## Which of the crystals that contain ruthenium reaches a target elastic constant C12

We search 12 crystals that contain ruthenium for one with an elastic constant C12 of 159 GPa within 5 GPa, calculating the elastic constant C12 with PET-OMAD-S in UPET for one candidate at a time. Earlier calculations report the formation energy of all candidates, and the table below summarises these values.

| candidate | structure | formation energy (eV/atom) |
|---|---|---|
| IrRu | P-3m1 | -0.0097 |
| RuS2 | Pa-3 | -0.7150 |
| RuWGe2 | Heusler | 0.0814 |
| Lu4Ag2AuRu | R-3m | -0.5262 |
| TiRuWC | P-6m2 | -0.3770 |
| TiTa2Ru3 | P4/mmm | -0.4592 |
| Ru4Si3Sn | R3 | -0.4770 |
| LaRu4As12 | Im-3 | -0.4878 |
| LaYRu6B4 | P6/mmm | -0.4226 |
| TiAl2Ru | F-43m | -0.5272 |
| RuGe | CsCl type | -0.3150 |
| AgRu3 | P4/mmm | 0.3722 |

The choice follows a trend from earlier results for crystals that contain ruthenium: those with a higher formation energy mostly show a higher elastic constant C12. The first candidate, Ru4Si3Sn, gives 144 GPa. The value falls short of the target, and we choose TiRuWC, whose formation energy is higher at -0.3770 eV/atom. It gives 156 GPa. The result identifies this crystal as the one sought.